The target was a minimum direct gap of 3.680 eV, within 0.200 eV, among 10 crystals that contain germanium. Each candidate was calculated separately with HSE06@PBE in GPAW 26.7.0. The geometries used here came from an earlier relaxation with r2SCAN.

The known values of mean atomic mass for the candidates were:

```
candidate,structure,mean atomic mass (u)
ZnCdGe2O6,R3,42
MgZnGe2O6,Cm,33
SiGeO4,Imm2,27
ZnGeO3,R3c,37
SiGe3O8,C2,31
Si3Ge5,Pmm2,56
Li4GeCO6,C2,17
Mg2SiGeO6,Cc,25
SiGe2,Imm2,58
HgGeH2O4,Pmc2_1,42
```

Since earlier results for crystals that contain germanium had mostly paired a higher mean atomic mass with a smaller minimum direct gap, this relation was used to pick the next candidate.

1. The search started with SiGeO4, for which the result was 6.167 eV.
2. Since the value was above the target, the search moved to a higher mean atomic mass with ZnCdGe2O6, at 42 u, which gave 3.763 eV.

This crystal met the tolerance, and the search stopped after two runs.